For a set of 11 crystals that contain lead, a candidate with a mean nearest-neighbour distance of 2.85 Å, within 0.05 Å, was sought. The calculations were performed with UPET and PET-OMat-S, one candidate at a time.

The following table gives the known mean atomic mass for each candidate.

| candidate | structure | mean atomic mass (u) |
|---|---|---|
| Si3Pb3N8 | C2 | 58 |
| HgPb4Te4Se | R3m | 162 |
| Cu2PbAsP | P4mm | 88 |
| VPd2Pb | Heusler | 118 |
| MgPbSeC | R3m | 81 |
| CuHgPb2O4 | P4/mmm | 93 |
| Si4Pb | R3m | 64 |
| GdCuPb | P6_3/mmc | 143 |
| La5Pb3Br | P6_3/mcm | 155 |
| SnPb2Se2S | Immm | 121 |
| YSn2Pb | P4/mmm | 133 |

Among crystals that contain lead, a higher mean atomic mass has been found in earlier results to go mostly with a larger mean nearest-neighbour distance, and the selection was guided accordingly.

1. Initially, Cu2PbAsP was calculated, and its mean nearest-neighbour distance was found to be 2.53 Å.
2. The result lay below the target. Accordingly, a candidate with a higher mean atomic mass was selected, namely VPd2Pb (118 u), which gave 2.84 Å.

This crystal matches the target of 2.85 Å within the tolerance and was accordingly taken as the result of the search.